Finding the wanted density among crystals of space group P3m1

We search 11 crystals of space group P3m1 for a density of 9.55 g/cm³, with a tolerance of 0.30 g/cm³. Candidates are calculated one by one using PBE in the unnamed code. The mean atomic mass of every candidate is already known and is listed below.

```
candidate   mean atomic mass (u)
LaY2AlO6                   43.97
ZrCrMoN3                   46.87
MgZn2Ge3O6                 39.08
HfVWC3                     74.88
AlIn2As3                   80.23
LaScO3                     46.37
NbSi5C6                    25.45
Ge2Sn3C                    85.57
CuAuSnBi                  147.05
PtTeSe                    133.88
AlInP2                     50.94
```

Earlier results for crystals of space group P3m1 suggest a rule. Those with a higher mean atomic mass mostly show a higher density, and this steers the choice.

First we calculate MgZn2Ge3O6: the density is 4.14 g/cm³. We need a higher value and therefore a higher mean atomic mass. The next candidate, Ge2Sn3C (85.57 u), yields 5.62 g/cm³. The result falls short of the target. We pick a crystal with a higher mean atomic mass, PtTeSe at 133.88 u, and obtain 9.41 g/cm³. PtTeSe meets the target with 9.41 g/cm³. The search took three runs.